## Selection of a crystal with a given longitudinal speed of sound from a set of crystals of space group Imm2

A longitudinal speed of sound of 4.500 km/s, within 0.200 km/s, is sought among 8 crystals of space group Imm2. For this purpose, the candidates are calculated individually with the unnamed code at the PBEsol level. The following table lists the volume per atom of the candidates as determined in earlier calculations.

\begin{tabular}{lr}
\hline
candidate & volume per atom (Å³) \\
\hline
GaIn4Sb2P3 & 27.68 \\
ZrTiVN3 & 9.93 \\
Zn3TeSeS & 22.99 \\
MgCdHg3Se5 & 28.14 \\
HfTaNbC3 & 11.34 \\
Cd3TeSeS & 28.79 \\
Al5As2P3 & 21.37 \\
Hg3TeSeS & 29.42 \\
\hline
\end{tabular}

Candidates were chosen with reference to earlier results for crystals of space group Imm2, which show that a larger volume per atom mostly goes with a lower longitudinal speed of sound.

1. The search is started with Hg3TeSeS, which gives 2.938 km/s.
2. This result is too low, so a crystal with a smaller volume per atom is taken next: Zn3TeSeS, with a volume per atom of 22.99 Å³. It gives 4.380 km/s.

This crystal is thus the one sought, and no further candidates were calculated. In total, two runs were made.